We seek the biaxial strain in the (100) plane for which the calculated in-plane stress of InCuBr4 (C2/m) equals 0.83 GPa within 0.20 GPa. All runs use r2SCAN+D3(BJ) in VASP 6.6.1. The admissible settings are -2.4, -1.2, +1.2 and +2.4 %, and no values between them are computed.

The search starts at +2.4 %. The result there is 1.61 GPa.

Result so far: too high. Physical basis for the next step: more stretching needs more tensile stress. Next setting: +1.2 %, giving 0.84 GPa. The result lies within the tolerance of the target value, and the search stops after two runs.